Calculations with PET-OMat-S in UPET were used to find the share of Zn replaced by Co at which the lattice parameter a of ZnS (zinc blende) is 5.426 Å, within 0.002 Å. The setting can only take the values 0, 6.25, 12.5 and 25 %.

The initial calculation at 25 % gives 5.400 Å. Too low at the extreme setting means the remaining settings are all on one side. The next run uses 12.5 % and returns 5.427 Å. The target was 5.426 Å, and this result is within the tolerance, which ends the search.